We sought the biaxial strain in the (0001) plane at which the strain normal to the plane of GeBiSb3Te7 (P3m1) reaches 1.66 % to within 0.20 %, using rev-vdW-DF2 calculations in VASP 6.6.1. Runs are available at -1.5, -0.75, +0.75 and +1.5 % and at no other settings.

The search started at −0.75 %, where the value obtained was 0.81 %. The next setting, −1.5 %, was selected on physical grounds: the value so far was too low, and a crystal that is stretched in a plane usually gets thinner across it. This run gave 1.64 %. The result is within the tolerance, and no further runs were needed. In total the search took two runs.